# Young's modulus across crystals that contain antimony: looking for a match to the target

This entry follows a search among 13 crystals that contain antimony for a Young's modulus of 99 GPa, to within 3 GPa. Each candidate was calculated in turn with PET-OMat-S in UPET.

The table lists the mean nearest-neighbour distance of the candidates, as obtained in earlier calculations.

| candidate | mean nearest-neighbour distance (Å) |
|---|---|
| Al3GaSbAs3 (Amm2) | 2.51 |
| In2AuSb2 (C2/c) | 2.90 |
| MnCrSbP (P3m1) | 2.47 |
| KLi2Sb (Heusler) | 3.12 |
| Ga3InSb2As2 (Amm2) | 2.59 |
| CaAuSb (P6_3mc) | 2.90 |
| Al2In4Sb3As3 (P3m1) | 2.66 |
| In3Au12Sb (Fmm2) | 2.95 |
| Li6Sb2Se3S3 (P1) | 2.50 |
| In2AuSb3 (Imm2) | 2.75 |
| Ga2Ru3Sb2 (C2/m) | 2.58 |
| GaIn3Sb2AsP (Pm) | 2.60 |
| Zn2Ge2SbP3 (C2) | 2.40 |

Among crystals that contain antimony, a larger mean nearest-neighbour distance has mostly gone with a lower Young's modulus in earlier results, and the search uses this.

Starting with Li6Sb2Se3S3, the calculated Young's modulus is 40 GPa. Since the value is too low, the next candidate should have a smaller mean nearest-neighbour distance. That is Zn2Ge2SbP3, at 2.40 Å, and it yields 100 GPa. So this is the crystal we were after, and no further candidates need checking.